The task is to find the shear strain between [11-20] and [1-100] at which the band gap of Sb2Te3 (R-3m) reaches 0.25 eV, within 0.01 eV, using HSE06+D3 calculations in VASP. Runs are possible at 0, +1.2, +2.4 and +3.6 % only, so the answer has to be one of these settings.

Starting at +1.2 %, the calculation gives 0.36 eV. Since the value is above the target and a single run gives no direction, a second run follows at +2.4 %, giving 0.31 eV.

The last two runs, joined by a straight line, point to about +3.8 %. The run is made at +3.6 %, the nearest available setting, with a result of 0.25 eV. With this value inside the tolerance, the search stops after three runs.